For Zn2Cd3Se2S3 (Cm), the share of Se replaced by Te is varied until the lattice parameter c comes within 0.01 Å of 9.19 Å, with each setting calculated in VASP at the PBEsol level. Runs are restricted to the settings 0, 25, 50, 75 and 100 %.

The search is started at 100 %, where 9.42 Å is found.

With the first run made at a limit of the range and its value too high, settings on only one side are left for consideration. 50 % is selected next. The result is 9.30 Å.

A linear estimate places the target at about 4 %. Since 0 % is the nearest setting available, the next run is made there, with a result of 9.17 Å.

The target is enclosed by the runs at 0 % and 50 %. A setting between them, 25 %, is therefore chosen, and 9.23 Å is obtained.

No setting meets the tolerance. The target of 9.19 Å lies between the results for the neighbouring settings 0 % and 25 %, but neither result is close enough. The closest is 0 %, with 9.17 Å. A straight line between the two results reaches the target at about 8 %.